Here the volume per atom of Ti (hcp) should come out at 17.00 Å³, within 0.10 Å³. The unknown is the pressure. We search for it with r2SCAN runs in the unnamed plane-wave code. Bear in mind that the runs are limited to 0, 2.1, 4.5 and 22.5 GPa.

Run one, at 4.5 GPa, returns 16.69 Å³. The result so far is too low. Physics gives a guide here: pressure lowers the volume per atom. Following it, we choose 2.1 GPa and obtain 17.01 Å³. This meets the target of 17.00 Å³. We stop here. For a more precise answer, interpolate between the runs. Exactly 17.00 Å³ corresponds to about 2.18 GPa.